Among 10 platinum-doped crystals, one with a change in volume per atom of 1.267 %, within 0.080 %, is to be found. Candidates are calculated one at a time with HISS in the unnamed code.

Earlier calculations give the following values of distance to the site's neighbours for the candidates.

| candidate | crystal structure | defect | mean distance to neighbours (Å) |
|---|---|---|---|
| Ir3Mo | P6_3/mmc | Pt-doped, cell of 24 atoms | 2.72 |
| TiN | rock salt | Pt-doped, cell of 54 atoms | 2.30 |
| TiCo2 | cubic Laves | Pt-doped, cell of 24 atoms | 2.45 |
| Cu3Au | Cu3Au type | Pt-doped, cell of 32 atoms | 2.63 |
| CaAl8Au4Si | P4mm | Pt-doped, cell of 28 atoms | 2.50 |
| AlPd | P2_13 | Pt-doped, cell of 32 atoms | 2.78 |
| Si3N4 | P6_3/m | Pt-doped, cell of 42 atoms | 1.97 |
| ZnS | wurtzite | Pt-doped, cell of 36 atoms | 2.39 |
| CuSn | NiAs type | Pt-doped, cell of 32 atoms | 2.68 |
| PdTe2 | CdI2 type | Pt-doped, cell of 27 atoms | 2.67 |

The choice was guided by earlier results for platinum-doped crystals: where the distance to the site's neighbours is larger, the change in volume per atom is mostly smaller.

The first candidate is Pt-doped PdTe2, with a change in volume per atom of 0.407 %.

The value lies below the target. A smaller distance to the site's neighbours is therefore sought, and Pt-doped CaAl8Au4Si, at 2.50 Å, gives -0.555 %.

Against the rule of thumb, Pt-doped CaAl8Au4Si moved the result away from the target. Clearly the distance to the site's neighbours is not the only factor, and the search goes on. Since the last value falls short of the target, a candidate with a smaller distance to the site's neighbours is chosen. Pt-doped Si3N4 (1.97 Å) gives 1.288 %.

This crystal meets the target. The search was completed in three runs.